## Selecting from elemental crystals by elastic constant C44

We look for a crystal among 9 elemental crystals whose elastic constant C44 is 181 GPa, to within 6 GPa. Each candidate is calculated in turn with r2SCAN+rVV10, using the unnamed code.

Earlier calculations provide the mean nearest-neighbour distance for every candidate, as summarised below.

| candidate | structure | mean nearest-neighbour distance (Å) |
|---|---|---|
| Co | fcc | 2.47 |
| W | bcc | 2.74 |
| Fe | bcc | 2.47 |
| Ag | fcc | 2.88 |
| Ir | fcc | 2.71 |
| Ti | bcc | 2.84 |
| Mo | bcc | 2.72 |
| Au | fcc | 2.90 |
| Si | I4/mmm | 2.34 |

The choice of candidates is guided by earlier results for elemental crystals, in which a larger mean nearest-neighbour distance mostly came with a lower elastic constant C44. For Mo, the first crystal calculated, the result is 108 GPa. Since the value is too low, the next candidate is Co, with a smaller mean nearest-neighbour distance of 2.47 Å. Its result is 177 GPa. The search is complete after two runs, with this crystal as the result.